Using the unnamed code with PBEsol, we search for the uniaxial strain along z at which the pressure of ScAl3 (Cu3Au type) equals 1.7 GPa within 0.1 GPa. Calculations can only be run at the following settings: -3, -2.4, -1.8, -1.2 and -0.6 %.

A first run at -0.6 % yields 0.6 GPa. The value so far is too low. Since stretching a crystal lowers the pressure in it, the next setting should be -1.8 %, which gives 1.7 GPa. The target of 1.7 GPa is met within the tolerance, and the search ends here.